Which pressure gives InAuCl4 (C2/m) the wanted lattice parameter a

Question: at which pressure does the lattice parameter a of InAuCl4 (C2/m) reach 11.28 Å, within 0.04 Å? Answered by calculations with PET-OMat-S+D3(BJ) in UPET. Available settings for the runs: 0, 0.5, 1 and 2 GPa. No other values can be run.

First run at 0 GPa: 11.75 Å.
The value is too high. Pressure usually shortens the lattice parameters, so the search moves to 0.5 GPa, which gives 11.53 Å.
From a linear estimate through the last two points, the target lies at about 1.07 GPa. The nearest setting available is 1 GPa, which gives 11.39 Å.
Not yet far enough. Continuing in the same direction to 2 GPa gives 11.19 Å.
Search ended without a match. The results for 1 GPa and 2 GPa, which are neighbouring settings, lie on either side of 11.28 Å, both outside tolerance. 2 GPa is closest at 11.19 Å. Interpolated setting for the target: about 1.55 GPa.